## Finding the pressure at which AlIr (CsCl type) reaches a target Debye temperature

Calculations with PBEsol in Quantum ESPRESSO were used to determine the pressure at which AlIr (CsCl type) attains a Debye temperature of 410.0 K, within 2.0 K. Within this study, runs can be made at 0, 2.5, 5 and 10 GPa and at no other setting.

The first run, at 0 GPa, gives 378.5 K. 5 GPa was tried next, because the first run, made at the end of the range of settings, gave a value that was too low and left candidates on one side only. It gave 394.3 K. The linear estimate from the last two runs is about 10.0 GPa. Choosing the nearest setting, 10 GPa, gives 409.0 K. No further settings were tried, as this value falls within the tolerance. The search thus required three runs.

Below, each run discussed in this section is listed in the sequence in which it was made.

```
pressure (GPa)  elastic Debye temperature (K)
0                                       378.5
5                                       394.3
10                                      409.0
```